### Finding the share of Te replaced by S that gives Ge3Sn2Te3Se2 (Cm) a wanted lattice parameter b

For Ge3Sn2Te3Se2 (Cm), we look for the share of Te replaced by S that brings the lattice parameter b to 4.034 Å, within 0.010 Å. Each setting is calculated with PBEsol, using VASP 6.6.1. The calculations are limited to 0, 33.3, 66.7 and 100 %, and no other settings are possible.

A first calculation at 100 % gives 3.905 Å.

First run: extreme setting, value too low. Only the settings on one side remain, so 66.7 % comes next. Result: 4.034 Å. That is close enough to the target 4.034 Å, and the search ends after two runs.